# Finding the share of P replaced by Sb that gives InP (zinc blende) its target bulk modulus

At which share of P replaced by Sb does the bulk modulus of InP (zinc blende) come to 52 GPa, within 1 GPa? We answer this with PBEsol runs in VASP. The setup allows runs at 0, 25, 50, 75 and 100 % and at no other settings.

Starting point 0 %. Result: 66 GPa.

The value from the first run, at an end of the range, is too high. The search therefore continues on the remaining side with 25 %, and the result is 58 GPa.

The linear estimate from the last two runs points to 44 %. We run at 50 %, the closest setting we have, and get 52 GPa.

Done after three runs: 50 % yields 52 GPa, close enough to 52 GPa.